**Which of the crystals that contain calcium has the wanted effective electron mass**

To find a crystal with an effective electron mass of 0.8 mₑ, within 0.1 mₑ, among 8 crystals that contain calcium, we calculate the effective electron mass of the candidates one by one, with vdW-DF-cx in SIESTA. The following table lists the band gap for each candidate, taken from earlier calculations.

```
candidate   structure  band gap (eV)
CaBr2            Pnnm            4.5
CaAl2S4        spinel            2.5
SrCaSn2O6      P4/mmm            0.9
CaSiF6          Fm-3m            7.4
Ca2GaCuTe4      I-42m            0.7
CaO2           I4/mmm            2.7
Ca2Zn5O7          R3m            1.2
BaCaSn2O6        P4mm            0.6
```

For crystals that contain calcium, earlier results suggest that where the band gap is larger, the effective electron mass is mostly larger as well. That points us toward the next candidate. First we calculate CaAl2S4 and obtain 0.5 mₑ. Too low. The next candidate, CaBr2, has a larger band gap of 4.5 eV and gives 0.8 mₑ. This crystal satisfies the requirement, and we can stop after two runs.